Searching crystals of three elements for a wanted bulk modulus

The question was which of these 12 crystals of three elements has a bulk modulus of 188.8 GPa, give or take 6.0 GPa. I ran the candidates one by one with vdW-DF3-opt2 in Quantum ESPRESSO.

Below is what earlier calculations give for the mean nearest-neighbour distance of each candidate.

```
candidate,structure,mean nearest-neighbour distance (Å)
InNiSb,half-Heusler,2.7033
GaInSe3,P6_3/mmc,2.5970
Y3MgO,Pm-3m,2.5984
InNi2Cu,P4/mmm,2.6091
Zn2BeS3,Imm2,2.1801
Ca3SnSe4,Pm-3m,2.9587
La3MgO,Pm-3m,2.7548
GaInS3,P6_3/mmc,2.4635
GaAgTe2,P-4m2,2.7030
ZnCuO2,P4/mmm,2.1189
HgCdSe2,P-4m2,2.6687
PtIrSi,half-Heusler,2.4477
```

Earlier results for crystals of three elements show that those with a larger mean nearest-neighbour distance mostly have a lower bulk modulus. I used that to pick the next candidate. First up was InNi2Cu. The result was 156.3 GPa. That falls short. A crystal with a smaller mean nearest-neighbour distance should help, so I ran GaInS3, whose mean nearest-neighbour distance is 2.4635 Å. It gave 75.0 GPa. With GaInS3 the result moved the wrong way. So mean nearest-neighbour distance isn't the only factor. I continued from there. Since the result is too low, the next candidate should have a smaller mean nearest-neighbour distance. We take ZnCuO2 (2.1189 Å) and get 187.8 GPa. The answer is ZnCuO2, with 187.8 GPa. I needed three runs in total.